Among 10 crystals that contain zirconium, I looked for one with a formation energy of -3.2483 eV/atom to within 0.1000 eV/atom, running PBE in GPAW on one candidate after the other. The mean nearest-neighbour distance of each candidate is already known from earlier calculations:

```
candidate    structure  mean nearest-neighbour distance (Å)
ZrInCuBi        P4/nmm                                2.884
ZrTiGe2O8           P2                                1.933
SrCaZr2O6         Amm2                                2.117
BaCaZr2O6       P4/mmm                                2.244
Zr3Ti3In2C2       P4mm                                2.353
ZrSnPb2O6         I4/m                                2.201
ZrTiSe4           P2_1                                2.586
ZrSn3O8          I-42m                                2.032
ZrNiRuSi2        I-4m2                                2.458
ZrSi3Ge4          Amm2                                2.466
```

Among crystals that contain zirconium, a larger mean nearest-neighbour distance has mostly gone with a higher formation energy in earlier results, so the next candidate is chosen accordingly.

Starting with ZrInCuBi, the calculated formation energy is -0.1335 eV/atom.

The last result lies above the target. Going to a smaller mean nearest-neighbour distance, the choice is SrCaZr2O6 with 2.117 Å, giving -3.2261 eV/atom.

That result is within the tolerance of the target, so this is the crystal the search was after.